We look for the biaxial strain in the (001) plane at which MgCr4O8 (F-43m) has a volume per atom of 11.042 Å³. A deviation of up to 0.010 Å³ is accepted. The calculations use PBE in Quantum ESPRESSO 7.5. The only settings that can be computed are -1, -0.5, 0, +0.5 and +1 %.

At 0 %, the first run gives 11.148 Å³.

The last value was too high. It is known that stretching a crystal usually gives it more volume. We therefore try −1 %. With this setting the result is 11.045 Å³. This value is close enough to 11.042 Å³. The search ends after two runs.